Tuning the lattice parameter c of Cs2TaCl6 (Fm-3m) by share of Cs replaced by K

The task is to find the share of Cs replaced by K at which the lattice parameter c of Cs2TaCl6 (Fm-3m) reaches 10.435 Å, within 0.030 Å. This is determined by calculations with PBE in CP2K 2026.2. Calculations are available only at the following settings: 0, 25, 50, 75 and 100 %.

The search starts at 25 %, with a result of 10.534 Å.

The value lies above the target. To fix the direction, a further run at 50 % is made. It gives 10.420 Å.

The result is within the tolerance, so no further runs are needed. Total: two runs.

For exactly 10.435 Å, interpolation between the runs gives a setting of about 46.7 %.